## Target minimum direct gap among films that contain antimony

Among 9 films that contain antimony, one with a minimum direct gap of 2.1 eV ± 0.1 eV is to be found. PBEsol calculations in Quantum ESPRESSO are made for one candidate at a time.

The mean nearest-neighbour distance of each candidate, known from earlier calculations, is listed in the table below.

| candidate | crystal structure | film | mean nearest-neighbour distance (Å) |
|---|---|---|---|
| AlSb(110) | zinc blende | 13.1 Å | 2.65 |
| Li2NbSbO6(11-20) | R-3 | 7.7 Å | 1.91 |
| KCdSb(100) | P4/nmm | 7.2 Å | 3.06 |
| GaInSb2(11-20) | P3m1 | 4.5 Å | 2.65 |
| AlGa4Sb5(11-20) | R3m | 8.7 Å | 2.64 |
| GaIn4SbAs4(11-20) | R3m | 4.3 Å | 2.56 |
| CdSb(010) | Pbca | 8.3 Å | 2.78 |
| Ba2LaSbO6(010) | C2/m | 9.1 Å | 2.16 |
| Sb2PClO(100) | P4/nmm | 3.9 Å | 2.38 |

Previous calculations on films that contain antimony mostly show a smaller minimum direct gap for those with a larger mean nearest-neighbour distance. The search was guided accordingly. The search is started with CdSb(010). Its minimum direct gap is found to be 0.9 eV. With the result below the target, Li2NbSbO6(11-20) is calculated next, as its mean nearest-neighbour distance of 1.91 Å is smaller. This yields 2.1 eV. The target of 2.1 eV is met within the tolerance, so this crystal is the one that was looked for.